We want to find, among 14 crystals that contain niobium, a crystal with a minimum direct gap of 3.58 eV, allowing 0.10 eV either way. The minimum direct gap is calculated for one candidate after another with TPSS in VASP. Before these calculations, the crystal structures had been relaxed with a different method, PBE. Here is the mean atomic mass of each candidate, known before the search begins.

```
candidate,mean atomic mass (u)
TaNbV2O10 (Amm2),38.3
NbBiO4 (Cmmm),61.0
Li2NbBiO6 (R3),41.2
NbInGe2O6 (Amm2),44.9
Na2TaNbO6 (R-3),41.6
TaNbAg2O6 (R-3),58.6
Li16Nb2N8O (R-3),15.7
Ba2NbInO6 (Amm2),57.8
YNbO4 (Imm2),41.0
Nb2RuWO8 (Cmm2),49.9
NbN (I4_1md),53.5
NbInPb2O6 (Amm2),71.8
Li2TaNbSe6 (R3),76.2
Sr2NbInO6 (Amm2),47.9
```

Earlier results for crystals that contain niobium show that those with a higher mean atomic mass mostly have a smaller minimum direct gap. We can use this to guide our choice.

1. The first candidate is NbInPb2O6, and its minimum direct gap comes out as 2.87 eV.
2. The result is below the target. Following the rule of thumb, we move to a lower mean atomic mass and choose NbBiO4 (61.0 u), which gives 1.43 eV.
3. The result for NbBiO4 moved away from the target, against the rule of thumb. So the mean atomic mass is not all that counts, and we go on with the search. To bring the value up toward the target, we try TaNbV2O10, with a lower mean atomic mass of 38.3 u. The result is 1.72 eV.
4. We are below the target, so we go to Li16Nb2N8O, whose mean atomic mass of 15.7 u is lower. This gives 3.53 eV.

After four runs, we have our answer: Li16Nb2N8O, with 3.53 eV, meets the target of 3.58 eV.